The strain along [1-100] under uniaxial stress is sought at which WMoTeSe3 (P3m1) has a minimum direct gap of 1.64 eV (tolerance 0.01 eV). Runs are done with HSE06@PBE in GPAW. All structures were first relaxed with PBE+D3(BJ) and then used as input. Calculations are restricted to the settings -2.25, -1.5, -0.75 and 0 %.

The initial calculation is made at 0 % and returns 1.60 eV.

With -1.5 %, the next run gives 1.68 eV. This follows from the first run, which used the outermost setting and returned a value that was too low, so only one side of the range was left to search.

By a linear estimate the target lies at about -0.75 %. The nearest setting, -0.75 %, is run next and gives 1.64 eV.

That meets the target of 1.64 eV within the set tolerance, so no further runs are needed.